Crystals of four elements: screening by mean nearest-neighbour distance

The mean nearest-neighbour distance of 12 crystals of four elements is calculated one candidate at a time, with MACE-MPA-0 in MACE 0.3.16, until one comes within 0.020 Å of 2.609 Å.

The table below lists each candidate together with its mean atomic mass, which is already known.

```
candidate   structure  mean atomic mass (u)
K2TlRuF6        Fm-3m                    50
BaSrTi2O6       Fm-3m                    42
Al6AsP2N3        P3m1                    28
Cd3HgSe2S2       P3m1                    95
ZrHfTa2O8          Pm                    63
K2Na2I2O       I4/mmm                    56
Mg6TeSe3S2       P3m1                    48
Gd4BiSbS4      P4/mmm                   109
Ta5NbCN2           P1                   115
MgZn2HgO4        P3m1                    52
Zr2GeSnO8        Cmm2                    42
Al3SbAsP3        Pmm2                    46
```

In selecting candidates, use was made of the observation that crystals of four elements with a higher mean atomic mass mostly have a larger mean nearest-neighbour distance, according to earlier results.

The search begins with MgZn2HgO4, which gives 2.032 Å.

To raise the result, a candidate with a higher mean atomic mass is selected: Gd4BiSbS4 (109 u), giving 2.897 Å.

A linear estimate based on the two most recent results suggests a mean atomic mass near 90 u. Calculated next is Cd3HgSe2S2, the nearest remaining at 95 u, giving 2.627 Å.

This crystal is therefore the one sought.